Finding the strain along [110] under uniaxial stress that gives YSc2InN4 (I4/mmm) a target band gap

Which strain along [110] under uniaxial stress brings the band gap of YSc2InN4 (I4/mmm) to 1.40 eV, within 0.01 eV? The answer is sought with mBJ in VASP. The geometries come from an earlier relaxation with PBE. Calculations are available only at the following settings: -4.5, -3, -1.5 and 0 %.

A first calculation at 0 % yields 1.45 eV.

Starting at an extreme setting gave a value above the target. The remaining candidates therefore all lie on one side, and -1.5 % is tried next. The result is 1.40 eV.

Here the result meets the tolerance, and the search ends.